Which of 8 crystals that contain indium has a longitudinal speed of sound of 4.79 km/s, within 0.08 km/s? The longitudinal speed of sound is calculated for one candidate at a time, with PET-OMat-S in UPET 0.3.1. The table lists the known mean atomic mass of each candidate:

| candidate | mean atomic mass (u) |
|---|---|
| Ga6InN7 (R-3m) | 45 |
| Al3Ga3In2As8 (C2) | 70 |
| AlIn2Sb2As (P3m1) | 96 |
| AlInAg2Se4 (P2_1) | 84 |
| Ga3In4N7 (R3m) | 55 |
| AlGa3In2P6 (Pm) | 54 |
| InFeMo (I4mm) | 89 |
| Mg3InC (Pm-3m) | 40 |

For crystals that contain indium, earlier results help. When the mean atomic mass is higher, the longitudinal speed of sound is mostly lower. The choice follows this trend.

Candidate one is AlGa3In2P6. Its calculated longitudinal speed of sound is 5.56 km/s. That is too high. So a crystal with a higher mean atomic mass comes next: Ga3In4N7, whose mean atomic mass is 55 u. It gives 5.90 km/s. The result for Ga3In4N7 moved away from the target. The rule of thumb failed here. Mean atomic mass is not all that counts. The search goes on. To bring the value down, a higher mean atomic mass was needed. Al3Ga3In2As8, with a mean atomic mass of 70 u, came next and gave 4.74 km/s. It meets the tolerance. This crystal is the answer, found after three runs.